Task: set the thickness of a film with (101) faces so that the density of states near the Fermi level of FeNi (P4/mmm) is 0.829 states/eV per atom, within 0.006 states/eV per atom. Method: PBEsol. Program: FLEUR. These calculations start from structures relaxed with another method, PBE. Only the settings 6.2, 8.2, 10.3 and 12.3 Å can be computed.

The first run, at 6.2 Å, gives 0.941 states/eV per atom.
Run 1 was at an end of the available range. The value was too high. The search continues on the one remaining side. Setting 8.2 Å gives 0.918 states/eV per atom.
The step helped, but more is needed. At 12.3 Å, the run gives 0.829 states/eV per atom.
This is close enough. The search stops.